For Ti2NbAl3 (P-3m1), where does the density of states near the Fermi level hit 0.79 states/eV per atom, to within 0.01 states/eV per atom, as we vary the thickness of a film with (10-10) faces? We find out with PBEsol in GPAW 26.7.0. Now, runs can be done at 3.9, 7.8, 11.7 and 15.6 Å, but not at any other setting.

We start at 11.7 Å, which gives 0.84 states/eV per atom.

We're too high, and we need a second point to see the trend, so we run at 15.6 Å. The result is 0.79 states/eV per atom.

That is within the tolerance of the target, so the search stops here.